# The cohesive energy of crystals of two elements: a search for a set value

Here we have 14 crystals of two elements. We want one whose cohesive energy is 2.71 eV/atom, give or take 0.10 eV/atom. The runs use Hartree-Fock in VASP 6.6.1, one candidate at a time. We did not relax the structures again. They had been relaxed with AFQMC before. The known values of the mean atomic mass are these:

\begin{tabular}{lrr}
\hline
candidate & structure & mean atomic mass (u) \\
\hline
PbF2 & fluorite & 81.73 \\
MgS & zinc blende & 28.18 \\
PbS & rock salt & 119.63 \\
K2O & antifluorite & 31.40 \\
SiGe & zinc blende & 50.36 \\
Li2O & antifluorite & 9.96 \\
BeO & rock salt & 12.51 \\
CdS & zinc blende & 72.23 \\
MgS & rock salt & 28.18 \\
SiC & zinc blende & 20.05 \\
ZnTe & zinc blende & 96.49 \\
CdSe & zinc blende & 95.69 \\
BeS & zinc blende & 20.54 \\
BeO & zinc blende & 12.51 \\
\hline
\end{tabular}

The mean atomic mass helps us here. In earlier results for crystals of two elements, crystals with a higher mean atomic mass mostly had a lower cohesive energy.

Our first choice is SiGe. The calculated cohesive energy is 2.55 eV/atom. The result is too low. A crystal with a lower mean atomic mass should help. We choose K2O, at 31.40 u, and get 1.15 eV/atom. The result for K2O moved away from the target, against the rule of thumb. So the mean atomic mass is not all that counts. We continue the search. Since that falls short, we go for a lower mean atomic mass. Li2O, with a mean atomic mass of 9.96 u, gives 2.66 eV/atom. It is within the tolerance, so the search ends with this crystal.